Which of the crystals of three elements has the wanted elastic constant C44

The goal is to find, among 10 crystals of three elements, a crystal whose elastic constant C44 is 10.9 GPa to within 2.0 GPa. The elastic constant C44 was computed with CHGNet 0.3.0 in the chgnet package, candidate by candidate. From earlier calculations we already know the mean nearest-neighbour distance of every candidate:

```
candidate         structure  mean nearest-neighbour distance (Å)
Al2CuO4              spinel                                1.934
CrIn6O12                R-3                                2.033
CsGeCl3    cubic perovskite                                2.899
InAlSb2                P3m1                                2.748
PtTeS                 F-43m                                2.522
MgHgSe2               P-4m2                                2.637
K2NiF6                Fm-3m                                2.049
CsGeI3     cubic perovskite                                3.258
SrNbO3     cubic perovskite                                2.213
Re2MoO9              P4/mmm                                1.891
```

The earlier results for crystals of three elements point to a trend: a larger mean nearest-neighbour distance mostly goes along with a lower elastic constant C44. That's what guides the choice here.

1. I started with SrNbO3, which gives 37.9 GPa.
2. Too high. Moving to a larger mean nearest-neighbour distance, the next candidate is InAlSb2 (2.748 Å), which gives 1.6 GPa.
3. From the last two results, a linear estimate gives a mean nearest-neighbour distance of about 2.611 Å. Of the remaining crystals, MgHgSe2 is nearest with 2.637 Å. Its result is 6.3 GPa.
4. Drawing a straight line through the previous two points, the target should be near a mean nearest-neighbour distance of 2.528 Å. The nearest remaining candidate is PtTeS, at 2.522 Å, which gives 10.0 GPa.

It's within the tolerance, so this is the one. Total: four runs.